Goal: a mean nearest-neighbour distance of 2.5570 Å for SiSn (Imm2), within 0.0020 Å, by choice of biaxial strain in the (001) plane. The runs are done with MACE-MPA-0 in MACE 0.3.16. The calculations can be set up for the following settings and no others: -1.2, 0, +1.2 and +2.4 %.

At 0 %, the first calculation yields 2.5454 Å. The value so far is too low. Since stretching a crystal usually moves its atoms apart, the next run uses +2.4 %. It gives 2.5666 Å. Fitting a straight line to the last two results puts the target near +1.3 %. The run at +1.2 %, the nearest setting, gives 2.5561 Å. This falls within the tolerance. The search is complete after three runs.

The following table summarizes every run in the order in which it was performed.

```
strain (%)  mean nearest-neighbour distance (Å)
0                                        2.5454
2.4                                      2.5666
1.2                                      2.5561
```